The question is which share of Sr replaced by Ba gives Sr2NbAlO6 (P4/mmm) a density of 5.369 g/cm³, within 0.050 g/cm³. Runs at several settings with r2SCAN in VASP answer it. For reference, the available settings are 0, 25, 50, 75 and 100 %, and no others.

At 100 %, the first calculation yields 6.336 g/cm³. A value above the target at the outermost setting leaves settings on one side only. The next, 50 %, yields 5.877 g/cm³.

The last step went the right way but not far enough, so the next run is at 25 %, further on. It gives 5.638 g/cm³. The target is still ahead in the same direction. A run at 0 % gives 5.392 g/cm³. This falls within the tolerance, so the search is complete.